### Searching among crystals that contain gallium for a given minimum direct gap

Which of 11 crystals that contain gallium has a minimum direct gap of 3.943 eV, within 0.100 eV? The minimum direct gap is calculated with HSE03 in VASP, one candidate at a time. Relaxation of the structures was done separately, with r2SCAN, before the present calculations. For all candidates, the mean atomic mass is known in advance. The values are as follows.

| candidate | structure | mean atomic mass (u) |
|---|---|---|
| GaInP2 | P-4m2 | 62 |
| GaInSb2 | P-4m2 | 107 |
| GaAlN2 | P-4m2 | 31 |
| ScGaN2 | P3m1 | 36 |
| GaInAs2 | P-4m2 | 84 |
| YGaO3 | Pnma | 41 |
| GaCuSeS | Pmm2 | 61 |
| Al4Ga3InN8 | Cm | 34 |
| GaInO3 | Pnma | 47 |
| YScGa2N4 | P4mm | 41 |
| AlGaAsP | R3m | 51 |

Previous results for crystals that contain gallium relate the two properties. Those with a higher mean atomic mass mostly have a smaller minimum direct gap, and this directs the choice.

For the first candidate, ScGaN2, the calculated minimum direct gap is 3.210 eV. Since the value is too low, the search moves to a lower mean atomic mass. GaAlN2, with 31 u, gives 3.954 eV. The search is complete. This crystal is the one that was looked for.